This search looks for the pressure giving Pt3Sn (Cu3Au type) a minimum optical phonon frequency of 102.73 cm⁻¹, with a tolerance of 0.70 cm⁻¹. Each run is a PBEsol calculation in VASP. For reference, the available settings are 0, 3, 6, 9 and 12 GPa, and no others.

At 12 GPa the calculation returns 105.75 cm⁻¹.
Value too high on the first run, at the limit of the range. With only one side left to try, 9 GPa is the obvious next step. It returns 102.35 cm⁻¹.
That is near enough to 102.73 cm⁻¹. Search finished after two runs.
If one interpolates between the runs, the setting for exactly 102.73 cm⁻¹ comes out near 9.34 GPa.